How the strain along [1-100] under uniaxial stress changes the mean nearest-neighbour distance of HgCdTe2 (P3m1)

In this example we search for a value of the strain along [1-100] under uniaxial stress. At that value, the mean nearest-neighbour distance of HgCdTe2 (P3m1) should be 2.879 Å, give or take 0.001 Å. We use PBE in CP2K for every run. Keep in mind that only a few settings are available. They are -1.2, 0, +1.2 and +2.4 %.

At 0 %, the first calculation yields 2.888 Å.
The current value is too high. Here the physics helps, since stretching a crystal usually moves its atoms apart. The next setting is therefore -1.2 %. It gives 2.879 Å.
This is within the tolerance. So the search stops here.